Which of 8 crystals of space group Imm2 has a minimum direct gap of 2.39 eV, within 0.06 eV? Candidates are calculated one by one with PBE0@PBE in GPAW 26.7.0. Before these calculations, all structures had been relaxed with PBE. Known in advance, the mean atomic mass of each candidate is listed below:

```
candidate   mean atomic mass (u)
AlGa2P3                     43.2
LuAlGaN3                    52.3
Al4GaAs2P3                  42.0
LaLuAl2O6                   46.4
AlGa2Sb3                    88.6
LuYGaN3                     62.6
Zn2CdO3                     48.5
ZnCd4Te5                   115.3
```

Earlier results for crystals of space group Imm2 show that a higher mean atomic mass mostly goes with a smaller minimum direct gap. This guides the choice. A first run on Al4GaAs2P3 returns a minimum direct gap of 2.78 eV. Too high. A crystal with a higher mean atomic mass comes next: Zn2CdO3, at 48.5 u. It gives 2.36 eV. Done in two runs: this crystal is the one that was looked for.